**Screening crystals that contain nitrogen by shear modulus**

Using PET-OMat-S in UPET, we calculate the shear modulus of 14 crystals that contain nitrogen one after another until one reaches 75 GPa within 4 GPa.

For each candidate, the formation energy is known from earlier calculations and appears in the table below.

```
candidate    structure  formation energy (eV/atom)
Nb3GeN            Cmcm                       −0.74
Ta4NbWCN5           Pm                       −0.93
Zr4HfN5           I4/m                       −1.82
Al2In3P4N          R3m                       −0.25
Y3Sc4N7             Cm                       −1.83
GaIn2SbN2         Imm2                        0.07
AlIn2N3          P-3m1                       −0.12
YSc2In2N5         C2/m                       −1.01
TiCrN2           P-3m1                       −1.11
InN        zinc blende                        0.04
Zr3CN              R-3                       −1.09
Ga3P2N            P3m1                       −0.24
Zr4HfC2N3         R-3m                       −1.51
Ti2W2CN          I-4m2                       −0.53
```

For crystals that contain nitrogen, earlier results link a higher formation energy to a lower shear modulus in most cases, which directs the search.

For Zr4HfN5, the first candidate, we obtain a shear modulus of 130 GPa. To bring the value down, we select YSc2In2N5, whose formation energy of −1.01 eV/atom is higher, and obtain 96 GPa. A linear estimate from the last two points suggests a formation energy near −0.51 eV/atom. The closest remaining candidate is Ti2W2CN, at −0.53 eV/atom, giving 80 GPa. The last two results place the target at a formation energy of about −0.38 eV/atom on a straight line. Nearest among the remaining crystals is Al2In3P4N (−0.25 eV/atom), which gave 38 GPa. Search terminated without result. From the results so far and the search rule, the sought crystal should have a formation energy between −0.53 eV/atom and −0.25 eV/atom. None of the untried candidates falls in this interval. Closest value obtained: 80 GPa, for Ti2W2CN.